**The band gap of sheets that contain iodine and the search for a match**

Which of 10 sheets that contain iodine comes to a band gap of 2.4 eV, within 0.1 eV, is found by calculating the candidates one after another with r2SCAN+D3(BJ) in VASP.

Here is the mean nearest-neighbour distance for each candidate, as found in earlier calculations.

```
candidate,form,mean nearest-neighbour distance (Å)
SbI3,2 layers,3.0125
CdI2,single layer,3.0042
MoPI,2 layers,2.5571
HgI2,5 layers,2.8275
Tl2Pt4Bi3I3,single layer,2.7555
MgZnI4,2 layers,2.8659
NbI2O,2 layers,2.3332
MgI2,single layer,2.9218
ZrIN,2 layers,2.4189
Ag2IBr,2 layers,2.7739
```

For sheets that contain iodine, earlier results suggest a useful rule: where the mean nearest-neighbour distance is larger, the band gap is mostly larger too. This helps decide which candidate to try. The first candidate is HgI2, whose band gap comes out at 1.6 eV. The last result lies below the target, which calls for a larger mean nearest-neighbour distance. The candidate SbI3, at 3.0125 Å, yields 2.4 eV. With this, the target of 2.4 eV is met within the tolerance, and the search among the crystals is over.